**Setting the volume per atom of La2TaNbO8 (C2) by adjustment of biaxial strain in the (100) plane**

This memo describes a search for the biaxial strain in the (100) plane at which La2TaNbO8 (C2) has a volume per atom of 13.490 Å³, with a tolerance of 0.020 Å³. The calculations use r2SCAN in VASP. Calculations are available only at the following settings: -2.25, -1.5, -0.75 and 0 %.

A first calculation at 0 % yields 13.848 Å³. At this stage the result is too high. It is known that stretching a crystal usually gives it more volume. The search therefore moves to −0.75 %, where the value is 13.727 Å³. Drawing a straight line through the two most recent results gives an estimate of about −2.22 %. At −2.25 %, the nearest setting available, the value is 13.485 Å³. The result is close enough to the target, and the search stops after three runs.

All runs discussed in the preceding text are summarized in the table below, in order of execution.

```
strain (%)  volume per atom (Å³)
0                         13.848
−0.75                     13.727
−2.25                     13.485
```